Value of biaxial strain in the (0001) plane giving a required mean nearest-neighbour distance for NaN3 (R-3m)

Which biaxial strain in the (0001) plane gives NaN3 (R-3m) a mean nearest-neighbour distance of 1.509 Å, within 0.001 Å? This is determined with PET-OMAD-S in UPET 0.3.1. Calculations can be run at -1.6, -0.8, 0, +0.8 and +1.6 % only.

First run at 0 %: 1.511 Å. The value so far is too high. Since stretching a crystal usually moves its atoms apart, the next run uses −1.6 %, which gives 1.507 Å.

The last two runs, joined by a straight line, put the target at about −0.80 %. The run at −0.8 %, nearest available, gives 1.509 Å. The result is within the tolerance, and the search stops.

The table below gives every run in order of execution.

| strain (%) | mean nearest-neighbour distance (Å) |
|---|---|
| 0 | 1.511 |
| −1.6 | 1.507 |
| −0.8 | 1.509 |